Which of 10 crystals that contain oxygen has a density of 4.7 g/cm³, within 0.2 g/cm³? We calculate the density with LDA in VASP, one candidate at a time. For every candidate, we already know the mean atomic mass, listed here:

| candidate | structure | mean atomic mass (u) |
|---|---|---|
| Ta4Se7O | P3m1 | 107.7 |
| TiMn2AuO4 | Pmmm | 52.3 |
| MgZnO2 | P3m1 | 30.4 |
| MgZrTiO5 | Cmc2_1 | 30.4 |
| TaNbH2O6 | R-3 | 37.2 |
| GeSnO4 | Cmmm | 42.6 |
| InAuO2 | P6_3/mmc | 85.9 |
| ScZnAlO4 | Imma | 28.8 |
| VGaO4 | Cmcm | 30.8 |
| Si2GeO6 | C222 | 25.0 |

To choose among the candidates, the search uses what earlier results show for crystals that contain oxygen, namely that a higher mean atomic mass mostly comes with a higher density.

We begin with Ta4Se7O and obtain 9.2 g/cm³.

A lower mean atomic mass should bring the value down, so we try GeSnO4 (42.6 u) and find 6.7 g/cm³.

This is too high, so the next candidate has a lower mean atomic mass: Si2GeO6, with 25.0 u. It gives 2.9 g/cm³.

From a straight line through the last two results, the target corresponds to a mean atomic mass of about 33.3 u. Of the crystals left, VGaO4 (30.8 u) fits best and returns 4.6 g/cm³.

That matches the target of 4.7 g/cm³, and the search stops after four runs.